The aim is an effective electron mass of 0.489 mₑ, within 0.020 mₑ, among 13 crystals that contain arsenic. Each candidate gets its own PBE calculation in GPAW 26.7.0. Previous calculations give these minimum direct gaps for the candidates.

| candidate | structure | minimum direct gap (eV) |
|---|---|---|
| AlGaInAs3 | Imm2 | 0.3 |
| Al3SbAs2 | Imm2 | 1.2 |
| CaMg2BiAs | P3m1 | 0.5 |
| Al2InAs3 | I-4m2 | 0.9 |
| NbGeAsO6 | P312 | 0.9 |
| KCa4AsO3 | P-6m2 | 1.6 |
| Y4AsClO4 | P2/m | 1.2 |
| Na3AsSe4 | P-42_1c | 0.5 |
| Al2BAsP2 | I-4m2 | 0.8 |
| Al2Ga2SbAs3 | P-4m2 | 0.6 |
| Al2GaSbAs2 | I-4m2 | 0.8 |
| Al4As3F3 | Cm | 1.9 |
| Na3AsH6O7 | R3 | 4.1 |

Within crystals that contain arsenic, earlier results mostly pair a larger minimum direct gap with a larger effective electron mass. The selection follows this. For Al3SbAs2, the first candidate, the calculated effective electron mass is 0.341 mₑ. Since this falls short, a candidate with a larger minimum direct gap is chosen: Al4As3F3 (1.9 eV), which returns 0.194 mₑ. Moving on, since the result for Al4As3F3 went away from the target and does not fit the tendency. The minimum direct gap does not settle everything. With the value too low, Na3AsH6O7 comes next for its larger minimum direct gap of 4.1 eV, and it gives 0.495 mₑ. Found it. This crystal meets the tolerance after three runs.